The aim is to find the strain along [100] under uniaxial stress at which the uniaxial stress of ZnAgPt6 (P4/mmm) reaches −1.313 GPa, within 0.100 GPa. Calculations with PBEsol in VASP are used to answer this. Because the runs were restricted to -1, -0.5, +0.5 and +1 %, intermediate settings are not considered here.

The first run, at −0.5 %, gives −0.658 GPa. As the result is too high and more stretching needs more tensile stress, the search moves to −1 %. That run gives −1.297 GPa. Since the target of −1.313 GPa is met within the tolerance, the search stops here.